The density of Ni3Pd3Si2Ge (P-6) as a function of biaxial strain in the (0001) plane

This exercise finds the biaxial strain in the (0001) plane giving Ni3Pd3Si2Ge (P-6) a density of 9.08 g/cm³, within 0.01 g/cm³. All runs are PBEsol calculations in GPAW. Only the settings 0, +0.8, +1.6 and +2.4 % are available for runs.

Starting at +2.4 % gives 9.01 g/cm³.

The value so far is too low. Since stretching a crystal usually lowers its density, the next run uses +0.8 %. It gives 9.07 g/cm³. This meets the target of 9.08 g/cm³ within the tolerance, and the search stops.